### Screening crystals of three elements for a target volume per atom

This search aimed to find, among 11 crystals of three elements, one whose volume per atom came within 0.6 Å³ of 24.4 Å³. Each candidate was calculated in turn with rev-vdW-DF2 using VASP.

The following table lists the known mean atomic mass of each candidate.

```
candidate  structure  mean atomic mass (u)
LiIn2Sn      Heusler                  88.8
InBP2          P-6m2                  46.9
BSbAs2         P-3m1                  70.6
Mo4Te7Se        P3m1                 113.0
GaB5N6         P-62m                  17.3
TaNbAl10        P312                  45.3
Zn3GeO4          R3m                  41.6
V2NiO6          C2/m                  28.5
W4Se5S3           Cm                 102.2
Ta2NbN3          R32                  82.8
ZrTi2S6        P-3m1                  42.1
```

Earlier results for crystals of three elements showed that those with a higher mean atomic mass mostly had a larger volume per atom, and this guided the choice of candidates.

Starting with W4Se5S3, the volume per atom was found to be 19.7 Å³. This was too low, so a crystal with a higher mean atomic mass was tried next: Mo4Te7Se, with a mean atomic mass of 113.0 u. It gave 24.7 Å³. This crystal therefore matched the target of 24.4 Å³, and the search was complete after two runs.